# Searching crystals of the NiAs type for a given Fermi velocity

Here the task is to find, among 10 crystals of the NiAs type, a crystal whose Fermi velocity is 2.56 ×10⁵ m/s, with a tolerance of 0.30 ×10⁵ m/s. Each candidate is calculated separately with optB88-vdW, running VASP 6.6.1. Before these calculations, the structures had been relaxed with another method, namely PBE.

The following table gives the mean atomic mass of the candidates, which is known beforehand.

```
candidate	mean atomic mass (u)
RhSn	110.8
CrP	41.5
CuSn	91.1
NbN	53.5
CrSb	86.9
CrAs	63.5
AuSn	157.8
CoSn	88.8
SiSn	73.4
TiS	40.0
```

Earlier results tell me that, for crystals of the NiAs type, the Fermi velocity mostly follows the mean atomic mass. This guides which candidate I try next.

Starting with SiSn, I get 9.30 ×10⁵ m/s.

That is too high, so I turn to a crystal with a lower mean atomic mass: TiS, at 40.0 u. It gives 2.62 ×10⁵ m/s.

This is close enough to the target of 2.56 ×10⁵ m/s, so I stop here with this crystal after two runs.